Calculations with r2SCAN in GPAW 26.7.0 were used to establish at which pressure the minimum direct gap of GaAs (zinc blende) comes to 1.345 eV, with a tolerance of 0.040 eV. No settings other than 0, 2, 4 and 8 GPa are accessible in the calculations.

At 0 GPa, the first calculation yielded 0.960 eV. The first run was made at the extreme end of the available settings, and its result was too low. Only settings on one side therefore remain, and 2 GPa was taken next. It gave 1.174 eV.

A straight line through the last two runs reaches the target at about 3.6 GPa. The nearest available setting, 4 GPa, gave 1.367 eV. This is within the tolerance of the target, and the search was ended after three runs.

The runs are summarised below in chronological order.

| pressure (GPa) | minimum direct gap (eV) |
|---|---|
| 0 | 0.960 |
| 2 | 1.174 |
| 4 | 1.367 |